# Setting the biaxial strain in the (0001) plane to match a wanted strain normal to the plane for GaCuS2 (P3m1)

We want to find the biaxial strain in the (0001) plane at which GaCuS2 (P3m1) has a strain normal to the plane of -1.114 %, give or take 0.100 %. The runs use PBEsol in VASP. Only the following settings are available for runs: -2, -1, +1 and +2 %.

The first run, at -1 %, gives 0.602 %. We know that a crystal that is stretched in a plane usually gets thinner across it. With the current value too high, the workflow steps to +1 % and obtains -0.575 %. Going by a straight line through the two latest results, the target should be at roughly +1.9 %. So we take +2 %, the nearest available, and obtain -1.119 %. This is within the tolerance of the target, so the search stops here.